To find which of 11 crystals with the rock-salt structure has a Fermi velocity of 6.968 ×10⁵ m/s within 0.200 ×10⁵ m/s, I calculated the candidates one by one with PBEsol in Quantum ESPRESSO. The table below gives the volume per atom of every candidate, taken from earlier calculations.

```
candidate,volume per atom (Å³)
AlSb,23.06
TaC,10.94
GaTe,24.29
NbC,10.99
NiS,12.59
VC,8.72
CuO,9.11
CdSb,25.68
ScS,17.01
NbAs,17.75
TiSi,15.97
```

In earlier results for crystals with the rock-salt structure, the ones whose volume per atom is larger mostly have a Fermi velocity that is higher. This trend, which I apply only within crystals with the rock-salt structure, guided the choice.

For the first candidate, VC, the calculation gives 4.830 ×10⁵ m/s.

The value is below the target. Moving to a larger volume per atom, I calculated NiS, whose volume per atom is 12.59 Å³, and found 6.961 ×10⁵ m/s.

This crystal is therefore the one I was looking for.